This search looks for the pressure that gives CeO2 (fluorite) a band gap of 2.27 eV, within 0.02 eV. All runs use r2SCAN in the unnamed code. The available settings are -2, -1, 0, 0.9, 2.1, 4.5, 9, 15, 22.5 and 30 GPa, and no others can be run.

At 0 GPa, the first calculation gives 2.20 eV. The value is too low, but one run does not show the direction. We try 9 GPa next and get 2.34 eV. Drawing a straight line through the last two results puts the target near 4.50 GPa. We run the closest setting, 4.5 GPa, and get 2.27 eV. With that, the result is inside the tolerance and no further runs are needed.